### How we set the mean nearest-neighbour distance of HfSeS (C2/m) by changing the pressure

The question was at which pressure the mean nearest-neighbour distance of HfSeS (C2/m) would reach 2.5802 Å, within 0.0020 Å, and we answered it with rev-vdW-DF2 calculations in CP2K 2026.2. Only the settings 0, 1.5, 3, 4.5 and 6 GPa are admissible for the calculations.

Our first try was at 4.5 GPa, which came out at 2.5630 Å.
At this point the value was too low. We knew that pressure usually brings the atoms closer together, so we moved to 1.5 GPa, which gave 2.5795 Å.
That fell inside the tolerance, and we were done after two runs.